## Setting the minimum direct gap of H5C7 (P2_1) through the choice of pressure

Using VASP with MVS, we change the pressure for H5C7 (P2_1) until its minimum direct gap lies within 0.02 eV of 2.99 eV. The calculations use structures relaxed previously with r2SCAN+D3(BJ). Only 0, 1.5, 3 and 6 GPa are available as settings for the runs.

A first calculation at 0 GPa yields 3.17 eV. The first run used an end setting of the range and its result was too high, so only settings on one side remain. The next is 1.5 GPa, which gives 3.00 eV. Done: 1.5 GPa gives 3.00 eV, within the tolerance.